### Finding a target Debye temperature among crystals of three elements

This memo tracks a search through 9 crystals of three elements for a Debye temperature of 148 K, within 20 K. Each candidate is run separately with PBE in VASP 6.6.1.

Earlier calculations give the following volume per atom for each candidate.

```
candidate         structure  volume per atom (Å³)
RbHgCl3    cubic perovskite                30.843
CsNaF2                 R-3m                20.106
GaAlAs2                P3m1                23.640
Sc2ZnO4              spinel                12.248
TiMoN2             P6_3/mmc                 9.925
Pb5Se4S                Immm                29.462
TiNiSb         half-Heusler                17.570
AlRu2Mo             Heusler                14.290
ZrHfO4                I-4m2                14.367
```

The choice is guided by earlier results for crystals of three elements, where a larger volume per atom usually came with a lower Debye temperature.

The first candidate is GaAlAs2, and its Debye temperature comes out at 346 K. Too high. Next is RbHgCl3, whose volume per atom is larger at 30.843 Å³, and it gives 160 K. The search ends here after two runs: RbHgCl3 gives 160 K, within tolerance of the target of 148 K.